At what biaxial strain in the (110) plane does the volume per atom of Zr3VC4 (Pm-3m) come to 11.9 Å³, within 0.1 Å³? This is settled by calculations with LDA in CP2K. Runs could be performed at -2, -1, 0, +1 and +2 % and at no other settings.

The first run, at 0 %, gives 11.5 Å³. The value so far is too low. Since stretching a crystal usually gives it more volume, the next setting is +1 %, which gives 11.7 Å³.

By a linear estimate from the last two runs, the target lies at about +2.0 %. The nearest setting, +2 %, yields 11.9 Å³. The search thus ends after three runs, the target of 11.9 Å³ being met within the tolerance.

The table below summarizes every run, arranged in the sequence in which it was performed.

```
strain (%)  volume per atom (Å³)
0                           11.5
1                           11.7
2                           11.9
```